From a set of 15 crystals that contain niobium, a crystal with a density of 6.24 g/cm³ (tolerance 0.30 g/cm³) is sought. The calculations are carried out with PET-OMAD-S in UPET 0.3.1, for one candidate at a time.

Each candidate is listed below with its previously known mean atomic mass.

```
candidate           mean atomic mass (u)
RbNbO3 (P4mm)                         45
Ta3Nb3P4N2 (C2)                       81
Nb6B3C (Amm2)                         60
TaNbC2 (C2)                           74
Zr3NbO8 (P-4m2)                       41
TiNbMo2 (Heusler)                     83
Ta2Nb4C3 (P-3m1)                      86
Ti2TaNbAl8 (Cm)                       49
Ti3NbH8 (Pm-3m)                       20
TaNbCu6Se8 (P-42m)                    80
LaYNb2O8 (C2)                         45
Ti2NbW3N6 (P3m1)                      69
NbAlAgRu (F-43m)                      82
ZrNb (R-3m)                           92
Zr5Nb2N7 (C2/m)                       53
```

For crystals that contain niobium, previous results show a tendency for the density to be higher where the mean atomic mass is higher. This is used to guide the search. For the first candidate, ZrNb, the calculation yields 7.70 g/cm³. With the value too high, TaNbCu6Se8 is chosen next for its lower mean atomic mass of 80 u. The calculation returns 6.12 g/cm³. The result is within the tolerance, and the search ends with this crystal.